For TaNbP2 (Imm2), we looked for the strain along [010] under uniaxial stress at which the uniaxial stress was −2.8 GPa, give or take 0.3 GPa. We ran PBEsol in GPAW at one setting after another. We could only run calculations at -1, -0.5, +0.5 and +1 %, so we limited the search to these settings.

Our first run was at +1 %. It gave 2.7 GPa. We were too high at this stage. Since more stretching needs more tensile stress, we moved to −0.5 %, on the side that should correct this. That run gave −1.4 GPa. From the last two points, a straight line gave about −1.01 % for the target. The nearest available setting was −1 %. It gave −2.8 GPa. That met the target: at −1 % the value was −2.8 GPa. We needed three runs in total to reach −2.8 GPa.